At which biaxial strain in the (001) plane does the volume per atom of NbP (I4_1md) reach 15.492 Å³, within 0.010 Å³? We answer this with calculations using PBEsol in the unnamed code. Only the settings -0.5, 0, +0.5 and +1 % can be used for the runs, so we have to pick from this list.

At 0 %, the first calculation gives 15.561 Å³. Our result is too high, so we need to move the setting. We know that stretching a crystal usually gives it more volume. That points us to -0.5 %, which gives 15.493 Å³. This result is within the tolerance, and we are done after two runs.